We want to find the pressure at which TaNbN2 (P3m1) has a volume per atom of 12.5 Å³, to within 0.1 Å³, using PBEsol in VASP. Because runs can only be done at 0, 5, 10 and 20 GPa, the question has to be settled at one of these settings.

Starting from 0 GPa, the result is 12.8 Å³. Our current value is too high. Physics points the way here: pressure lowers the volume per atom. Following that, we moved to 5 GPa and obtained 12.6 Å³. That is close enough to the target of 12.5 Å³, and no further runs are needed.